## Selecting one of the crystals that contain zinc by its band gap

One at a time, candidates from 13 crystals that contain zinc are calculated with vdW-DF2 in SIESTA, until one shows a band gap of 3.38 eV within 0.10 eV. The following values of mean nearest-neighbour distance come from earlier calculations on the candidates.

```
candidate          mean nearest-neighbour distance (Å)
Li3Zn (Fm-3m)                                     2.74
MgZn3Se2S2 (P3m1)                                 2.47
Zn2As2O7 (C2/m)                                   1.82
ZnSnO2 (P4mm)                                     2.14
Ca2ZnCdO4 (P-42m)                                 2.15
ZnBe3O4 (Amm2)                                    1.70
Zn3CdSe2S2 (P3m1)                                 2.49
Ti4ZnSiC2 (P-6m2)                                 2.32
Zn3HgSe2S2 (P3m1)                                 2.49
Ta2Zn2O7 (C2/m)                                   1.91
Zn2P2O7 (C2/m)                                    1.66
ZnO (P4/nmm)                                      2.06
Mg3Zn5O8 (Amm2)                                   2.00
```

Earlier results for crystals that contain zinc show that those with a larger mean nearest-neighbour distance mostly have a smaller band gap. This guides the choice of the next candidate.

1. The first candidate is MgZn3Se2S2, with a band gap of 1.24 eV.
2. To bring the value up, a crystal with a smaller mean nearest-neighbour distance is chosen: Ta2Zn2O7, at 1.91 Å. It gives 3.38 eV.

Since the value is within the tolerance, this crystal is the answer, and no further crystals need to be checked.